# Matching a desired effective hole mass across crystals of two elements

The question here is which of 11 crystals of two elements has an effective hole mass of 0.877 mₑ, within 0.030 mₑ, with the effective hole mass calculated for one candidate at a time at the r2SCAN level in Quantum ESPRESSO. The structures had been optimised beforehand with PBEsol, a different method from that of the present calculations.

Earlier calculations provide the band gap for every candidate, as summarised below.

```
candidate         band gap (eV)
Li3P (P6_3/mmc)            1.07
CaS (rock salt)            2.81
ZnS (wurtzite)             2.81
MgS (P6_3mc)               4.09
SrS (rock salt)            2.89
MgS (rock salt)            3.55
LiI (rock salt)            5.31
BaS (rock salt)            2.54
HfO2 (P4_2/nmc)            4.78
NaCl (rock salt)           5.94
SiO2 (I-42d)               6.37
```

Among crystals of two elements, earlier results indicate that a larger band gap mostly goes together with a larger effective hole mass, which served as a guide in selecting the next candidate.

Calculated first, NaCl has an effective hole mass of 1.322 mₑ. Too high a result leads next to HfO2, whose band gap of 4.78 eV is smaller, and the calculation gives 1.159 mₑ. The value lies above the target, which points to a candidate whose band gap is smaller. For MgS (P6_3mc), with 4.09 eV, the result is 0.795 mₑ. In this case the search was unsuccessful. Its guiding rule and the data gathered indicate that the wanted crystal would have a band gap between 4.09 eV and 4.78 eV. Because no untested candidate lies within that interval, the search stopped at this point, with MgS (P6_3mc)'s value of 0.795 mₑ as the nearest result.